This entry tracks a search for the strain along [001] under uniaxial stress that brings the volume per atom of TaNbO5 (Pmn2_1) to 14.025 Å³, within 0.010 Å³, using PET-MAD-S 1.6 calculations in UPET. Calculations are available only at the following settings: -3, -1.5, 0, +1.5 and +3 %.

Starting from 0 %, the first result is 13.893 Å³.

The value so far is too low. Since stretching a crystal usually gives it more volume, the next setting to try is +1.5 %, which gives 13.959 Å³.

A straight-line estimate through the last two runs lands at about +3.0 %. Since +3 % is the nearest available setting, that was run next, giving 14.025 Å³.

The search is finished: the result lies within the tolerance, reached in three runs.